Tuning the minimum direct gap of SiGeSn2O8 (Pm) by biaxial strain in the (001) plane

Using VASP 6.6.1 with PBE, we search for the biaxial strain in the (001) plane giving SiGeSn2O8 (Pm) a minimum direct gap of 1.119 eV, within 0.009 eV. We can run at 0, +0.5, +1 and +1.5 % only.

At 0 %, the first result is 1.184 eV.

Since the opening run used a limiting setting and its value was too high, only one side is left to try. Running +0.5 % next gives 1.123 eV.

Since this falls within the tolerance, no further run is needed.